Runs with PBEsol in the unnamed code are used to pin down the share of Ba replaced by Sr at which the maximum zone-centre vibration frequency of BaPtSb (P-6m2) equals 188.0 cm⁻¹, to within 0.5 cm⁻¹. The set-up allows 0, 33.3, 66.7 and 100 % only, so any answer has to come from one of these.

The first run, at 66.7 %, gives 198.2 cm⁻¹. The value is above the target. With only one point the direction is unknown, so we try 100 %, which gives 198.9 cm⁻¹. The change was in the wrong direction, so 33.3 %, on the opposite side, is tried next. It gives 194.8 cm⁻¹. Going the right way, though not yet far enough. At 0 % the result is 188.1 cm⁻¹. Inside the tolerance, so no further runs are needed. Four runs in all.

All runs so far, in the order they were made:

```
share replaced (%)  max. vibration at Γ (cm⁻¹)
66.7                                     198.2
100                                      198.9
33.3                                     194.8
0                                        188.1
```